# Tuning the in-plane stress of ZrHf (WC type) by biaxial strain in the (0001) plane

Target: an in-plane stress of -5.94 GPa within 0.60 GPa for ZrHf (WC type). Variable: biaxial strain in the (0001) plane. Calculations: r2SCAN, VASP 6.6.1. The admissible settings are -3, -1.5, +1.5 and +3 %, and no others.

First run, at +1.5 %: 2.89 GPa.
It is known that more stretching needs more tensile stress. With the value too high, the search moves to -3 %, which gives -6.13 GPa.
The target is -5.94 GPa, and this result is within the tolerance. Total: two runs.